### Screening crystals of three elements for a target reflectance at 589 nm

This search covers 12 crystals of three elements. The aim is a reflectance at 589 nm of 27.9 %, within 0.8 %, calculated with PBEsol in GPAW 26.7.0, one crystal after another.

For each candidate, the minimum direct gap is already known from earlier calculations. The table collects these values.

| candidate | minimum direct gap (eV) |
|---|---|
| Zr3HfO8 (I-42m) | 4.099 |
| ZnSnP2 (I-42d) | 0.811 |
| Sc2Ge2O7 (C2/m) | 4.293 |
| Mg3ZnS4 (P-43m) | 2.857 |
| GeSnO3 (cubic perovskite) | 2.392 |
| KHS (Pmc2_1) | 3.002 |
| PbTiO3 (cubic perovskite) | 1.558 |
| CaTiO3 (cubic perovskite) | 2.334 |
| Mg5ZnO6 (P-6m2) | 2.845 |
| CaHF (half-Heusler) | 4.952 |
| GeSiO3 (cubic perovskite) | 2.381 |
| Bi2TeO6 (Cmce) | 1.328 |

For crystals of three elements, earlier results link a larger minimum direct gap to a lower reflectance at 589 nm in most cases. That guides which candidate comes next.

We start with ZnSnP2 and get 43.8 %. Too high. We pick Mg3ZnS4 with a larger minimum direct gap of 2.857 eV and obtain 16.5 %. The linear estimate from the last two results points to a minimum direct gap near 2.003 eV. The closest remaining candidate is CaTiO3, at 2.334 eV. Result: 21.0 %. Linear estimate: a minimum direct gap of about 1.532 eV. Nearest remaining candidate: PbTiO3 (1.558 eV). Result: 28.4 %. That settles it. This crystal is the one sought, found after four runs.